This protocol describes a search for the biaxial strain in the (010) plane at which the band gap of ScInCu2O4 (C2/m) equals 1.167 eV within 0.010 eV. All runs use PBEsol in GPAW 26.7.0. For this question, only the settings -4.5, -3, -1.5 and 0 % are open to us in the runs.

Run 1 is made at -1.5 %. Result: 1.271 eV. The value is above the target. A single run does not show the direction, so we try -4.5 % next and obtain 1.386 eV. A straight line through the two latest points gives about +1.2 %. We run the nearest available setting, 0 %, and get 1.164 eV. That is close enough to the target, and no further run is needed.